Finding the pressure at which CrN (I4/mmm) reaches a given mean nearest-neighbour distance

We searched for the pressure that brings the mean nearest-neighbour distance of CrN (I4/mmm) to 2.0182 Å within 0.0020 Å, using MACE-MPA-0 in MACE. No setting other than 0, 2.5, 5 and 10 GPa can be run.

At 0 GPa, the starting value is 2.0529 Å.

So far the result is too high, and pressure usually brings the atoms closer together. The search therefore moves to 2.5 GPa, with 2.0419 Å.

A linear estimate from the last two runs puts the target at about 7.9 GPa, so we run the closest setting, 10 GPa, and get 2.0193 Å.

The result is within tolerance, which ends the search after three runs.

The full sequence of runs is given below.

```
pressure (GPa),mean nearest-neighbour distance (Å)
0,2.0529
2.5,2.0419
10,2.0193
```